This entry follows a search through 10 crystals of three elements for a longitudinal speed of sound of 4.008 km/s, within 0.200 km/s. Each candidate is calculated in turn with PET-OMat-S, using UPET.

Earlier calculations give the mean nearest-neighbour distance of each candidate, listed below.

```
candidate  structure  mean nearest-neighbour distance (Å)
K5Cd2As3      I4/mmm                                3.216
Fe3Ni2Pt        C2/m                                2.525
Li7VO6            R3                                1.909
B2PN          Pmc2_1                                1.697
TiVSi4        P2_1/m                                2.478
CdHgS2         P-4m2                                2.577
AlCo3Ni4        P2/m                                2.448
Ga4InN5         Immm                                2.125
Ta2NbC3        P-3m1                                2.230
Mn4BC           Pbcm                                2.090
```

Among crystals of three elements, a larger mean nearest-neighbour distance has mostly gone with a lower longitudinal speed of sound in earlier results, and the search uses that as a guide.

1. Starting with Ga4InN5, we get 6.673 km/s.
2. That is too high, so next comes a crystal with a larger mean nearest-neighbour distance: Fe3Ni2Pt, at 2.525 Å. It gives 4.872 km/s.
3. Going by a linear estimate through the last two results, the target needs a mean nearest-neighbour distance of about 2.717 Å. Next is CdHgS2, closest at 2.577 Å, which gives 3.537 km/s.

We stopped here without finding a suitable crystal. Judging by the data collected and the rule that guided the choices, a mean nearest-neighbour distance from 2.525 Å to 2.577 Å is what's needed. None of the candidates not yet computed sits in that window. The best we got was 3.537 km/s, for CdHgS2.